Finding the pressure that gives Sr6TeCN2 (P4/mmm) a chosen mean nearest-neighbour distance

For Sr6TeCN2 (P4/mmm), we look for the pressure that gives a mean nearest-neighbour distance of 2.7013 Å (within 0.0050 Å). Calculations with PBEsol in GPAW 26.7.0 will tell us. We can only run the calculation at a fixed set of settings. These are 0, 1.5, 3 and 6 GPa.

We begin with a run at 3 GPa. It returns 2.6538 Å. So far the value is too low. Since pressure usually brings the atoms closer together, the search moves to 1.5 GPa. That run gives 2.6776 Å. Draw a straight line through the last two runs. It reaches the target at about 0.0 GPa. The nearest available setting is 0 GPa. It gives 2.7046 Å. The result lies within the tolerance. The search is over after three runs.